To find the pressure at which Pd4SiGe (Pmmn) has a volume per atom of 14.241 Å³ (within 0.020 Å³), I ran a series of r2SCAN calculations in VASP. It should be said that the calculations are restricted to 0, 2, 4 and 6 GPa.

At 0 GPa, the calculation gives 14.566 Å³.

At this point the result is too high. It is known that pressure lowers the volume per atom, so the search moves to 2 GPa. This gives 14.392 Å³.

Drawing a straight line through the two most recent points puts the target near 3.7 GPa, so the next run is at 4 GPa, the closest setting available, and it yields 14.236 Å³.

The result is within the tolerance, which ends the search after three runs.